### A search over the biaxial strain in the (0001) plane for the density of YAl3 (P6_3/mmc)

The target is a density of 3.86 g/cm³ for YAl3 (P6_3/mmc), with a tolerance of 0.01 g/cm³, and the setting to be varied is the biaxial strain in the (0001) plane. The calculations are done with PET-OMAD-S in UPET 0.3.1. Only the settings -3.6, -2.4, -1.2 and 0 % are available for the runs.

As a starting point, a run at -1.2 % yields 3.75 g/cm³. So far the value is too low. Since stretching a crystal usually lowers its density, the next setting should lie on the side that corrects this, and -2.4 % was chosen. It gave 3.80 g/cm³. By a linear estimate from the two most recent runs, the target lies at about -3.8 %. The calculation at the nearest available setting, -3.6 %, gives 3.86 g/cm³. This is close enough to the target to end the search, which took three runs in total.

The runs discussed so far are summarised in the table below, which keeps the order in which they were performed.

```
strain (%)  density (g/cm³)
-1.2                   3.75
-2.4                   3.80
-3.6                   3.86
```